The aim was to find which of 10 crystals that contain scandium had a band gap of 3.30 eV, within 0.10 eV. The band gap was calculated with PBE in CP2K 2026.2, one candidate at a time. Before these calculations, all structures had been relaxed using PBEsol.

The candidates and their known values of mean atomic mass were as follows.

```
candidate,structure,mean atomic mass (u)
SrScIr4,F-43m,150
Sc5In2N7,C2/m,39
ScCd,CsCl type,79
ScHfGa2Mo2,Amm2,92
Sc2O3,C2/m,28
ScTaO4,I4_1md,48
Sc5C3N,P6_3mc,31
Sc6Al4GaInN12,P-1,30
ScZnAlO4,R3m,29
Sc2AlInN4,R3m,36
```

The choice of candidates followed earlier results for crystals that contain scandium, in which a higher mean atomic mass mostly came with a smaller band gap.

The first candidate was SrScIr4, with a band gap of 0.00 eV. This was too low, so a crystal with a lower mean atomic mass came next: ScTaO4, with 48 u. It gave 3.25 eV. With this result, the crystal that had been sought was found after two runs.